## Target mean nearest-neighbour distance for ZnGeAs2 (Ama2): search over the share of Ge replaced by Si

The aim is to find the share of Ge replaced by Si at which ZnGeAs2 (Ama2) has a mean nearest-neighbour distance of 2.3689 Å, to within 0.0030 Å. Calculations use r2SCAN in VASP 6.6.1. Calculations can be done at 0, 25, 50, 75 and 100 % only.

First run: 25 %, giving 2.3955 Å. Too high. A second run at 75 % is needed to see the trend. It gives 2.3679 Å. This lies within the tolerance. The search stops here, after two runs. By interpolation, a value of exactly 2.3689 Å corresponds to about 73.2 %.